At which thickness of a film with (11-20) faces does the ionisation energy of ZnCd3Se4 (P3m1) come to 5.850 eV, to within 0.004 eV? This is answered here by PBEsol calculations using VASP. The available settings are restricted to 4.2, 6.3, 8.4 and 10.5 Å.

The search is begun at 4.2 Å, where 5.954 eV is found. At the outermost setting used in the first run, the value came out too high, which leaves only the settings on one side. Of these, 8.4 Å is taken next and gives 5.853 eV. With this result inside the tolerance, the search is complete after two runs.